Al2NiRu (P4/mmm): biaxial strain in the (001) plane needed for a given volume per atom

Al2NiRu (P4/mmm), volume per atom. Want 12.788 Å³, within 0.050 Å³. Will scan biaxial strain in the (001) plane. PBEsol calculations in VASP 6.6.1. We can compute at -3, -1.5, 0, +1.5 and +3 % and at no other settings.

At 0 % the value is 12.534 Å³.
The result is too low. From physics, stretching a crystal usually gives it more volume. So the search goes to +1.5 %. It gives 12.773 Å³.
Close enough to 12.788 Å³. Search done after two runs.